Solution sheet: pressure and the lattice parameter c of HfTi4N5 (Immm)

For HfTi4N5 (Immm), the lattice parameter c should be 15.12 Å, within 0.01 Å. Which pressure gives this? optB88-vdW calculations in CP2K are used to find out. Runs are possible only at 0, 2, 4 and 8 GPa.

Start at 2 GPa. The result is 15.22 Å. At this point the value is too high. The next setting follows from a known fact: pressure usually shortens the lattice parameters. So we take 4 GPa. This gives 15.19 Å. A straight line through the last two runs reaches the target at about 8.7 GPa. The nearest available setting is 8 GPa. It gives 15.12 Å. This is within the tolerance. The search ends.